### Finding the share of Nb replaced by Mo at which Nb2SeS3 (single layer) reaches a target mean nearest-neighbour distance

The exercise asked at which share of Nb replaced by Mo the mean nearest-neighbour distance of Nb2SeS3 (single layer) reached 2.4482 Å, within 0.0030 Å. Calculations with PBE in VASP 6.6.1 were used to answer it. Only 0, 25, 50, 75 and 100 % were open to calculation, so the answer had to be chosen from among these values.

The first run, at 75 %, gave 2.4400 Å. The value was too low. Since one run could not tell us the direction, we tried 25 % next and obtained 2.4677 Å. Drawing a straight line through the last two results, we estimated the target at about 60 %. We ran at 50 %, the nearest available setting, and obtained 2.4500 Å. This fell within the tolerance, so the search was complete after three runs.

For reference, the runs were tabulated as follows, in the sequence in which they were performed.

```
share replaced (%)	mean nearest-neighbour distance (Å)
75	2.4400
25	2.4677
50	2.4500
```